Finding a crystal of the right band gap among crystals that contain chlorine

Using LDA in Elk, we calculate the band gap of 9 crystals that contain chlorine one at a time until one reaches 4.5 eV, within 0.2 eV. Before these calculations, the structures were relaxed with PBE, which is not the method used for the values themselves.

The table below gives the mean atomic mass of each candidate, which is already known.

| candidate | structure | mean atomic mass (u) |
|---|---|---|
| Rb2WCl6 | Fm-3m | 63 |
| CsSnI2Cl | Pmmm | 108 |
| NaCl | rock salt | 29 |
| Zr2NCl | P-6m2 | 58 |
| Rb2TeCl6 | Fm-3m | 57 |
| YClO | P4/nmm | 47 |
| Ba3CaCl8 | Pm-3m | 61 |
| Cd2AsCl | P3m1 | 84 |
| Cs2BrCl | R-3m | 95 |

To decide which candidate to try, we rely on earlier results for crystals that contain chlorine, in which those with a higher mean atomic mass mostly have a smaller band gap. The search starts with Cs2BrCl, for which the result is 4.0 eV. As this falls short, the next choice is Cd2AsCl, whose mean atomic mass of 84 u is lower, and its result is 0.0 eV. This goes against the rule of thumb, since Cd2AsCl lands further from the target. Other things than the mean atomic mass matter too, and the search carries on. Since the result is below the target, we turn to a crystal with a lower mean atomic mass, namely NaCl (29 u). It gives 4.6 eV. This crystal satisfies the target of 4.5 eV, which ends the search.